A target maximum zone-centre phonon frequency without LO shift among crystals of space group P6_3/mmc

Which of 13 crystals of space group P6_3/mmc has a maximum zone-centre phonon frequency without LO shift of 258.54 cm⁻¹, within 30.00 cm⁻¹? We calculate the maximum zone-centre phonon frequency without LO shift for one candidate at a time, with rVV10 in Quantum ESPRESSO.

Here is the volume per atom of each candidate, as known from earlier calculations.

| candidate | volume per atom (Å³) |
|---|---|
| TiS2 | 19.6 |
| MoSe2 | 21.3 |
| CrSe2 | 19.4 |
| MoS2 | 18.5 |
| BN | 9.1 |
| WTe2 | 26.7 |
| BP | 16.6 |
| WS2 | 18.5 |
| AlS | 22.3 |
| NaNbS2 | 18.2 |
| MoTe2 | 26.8 |
| WSe2 | 21.2 |
| BAs | 19.0 |

Earlier results for crystals of space group P6_3/mmc show that those with a larger volume per atom mostly have a lower maximum zone-centre phonon frequency without LO shift. We use this to guide the choice.

We start with MoS2. The result is 447.43 cm⁻¹. The result lies above the target. The next candidate needs a larger volume per atom. We take WSe2 (21.2 Å³) and get 291.37 cm⁻¹. This is too high. So we pick a crystal with a larger volume per atom: MoSe2, with 21.3 Å³. It gives 331.43 cm⁻¹. Against expectation, MoSe2 takes us further from the target. Other factors besides the volume per atom matter. We keep searching. We need a lower value, so we move to a larger volume per atom. AlS has 22.3 Å³ and gives 478.22 cm⁻¹. AlS breaks the rule of thumb. Its result moves away from the target. The volume per atom alone does not decide. We continue. We need a lower value, so we move to a larger volume per atom. WTe2 has 26.7 Å³ and gives 229.38 cm⁻¹. So this crystal is the one we want. The search ends.